**Finding the pressure that gives LiI (rock salt) a wanted minimum direct gap**

The question is which pressure gives LiI (rock salt) a minimum direct gap of 4.55 eV, allowing a deviation of 0.03 eV. I answer it with CP2K 2026.2, at the PBE level. Calculations can be done at 0, 1, 2 and 3 GPa and at no other settings.

A first calculation at 0 GPa yields 4.19 eV.

The first run used a setting at one end of the available range, and its result was too low. Only the settings on one side of it are left, so I run 2 GPa next. It gives 4.54 eV.

This result lies close enough to 4.55 eV, and the search ends after two runs.